In this example we ask at which pressure the mean nearest-neighbour distance of TiH2 (fluorite) reaches 1.8915 Å, within 0.0010 Å. We answer the question with calculations using PBE in ABINIT 10.8.3. The available settings are limited to 0, 1.5, 3, 4.5 and 6 GPa, and the answer must be sought among these.

At 4.5 GPa, the calculated value is 1.8975 Å.

Our result is too high, and we use what is known to decide the next step. As pressure usually brings the atoms closer together, the appropriate setting is 6 GPa. With it we obtain 1.8916 Å. This completes the search: 6 GPa gives 1.8916 Å, which meets the target. It took two runs in all.